Calculations with PBEsol in the unnamed plane-wave code were used to establish the thickness of a hydrogen-capped film with (110) faces at which SiGe (zinc blende) attained a minimum direct gap of 0.854 eV, with a tolerance of 0.040 eV. The grid of settings comprised 3.9, 7.9, 11.8 and 15.7 Å only.

Starting at 15.7 Å, we obtained 0.768 eV. The starting run was made at the end of the available range, and its value was too low. Only settings on one side were left, and 11.8 Å was tried next. It gave 0.879 eV. This lay close enough to the target of 0.854 eV, and the search stopped after two runs.